At which biaxial strain in the (0001) plane does the in-plane stress of Be2AlGaIr4 (R-3m) reach 3.0 GPa, within 0.7 GPa? Calculations with PBEsol in VASP 6.6.1 answer this. Calculations can be done at -1.6, -0.8, +0.8 and +1.6 % and at no other setting.

Starting at -1.6 %, the result is -7.1 GPa. It is known that more stretching needs more tensile stress. With the current value too low, the search continues at +0.8 %, which yields 3.4 GPa. This is within the tolerance, and the search ends.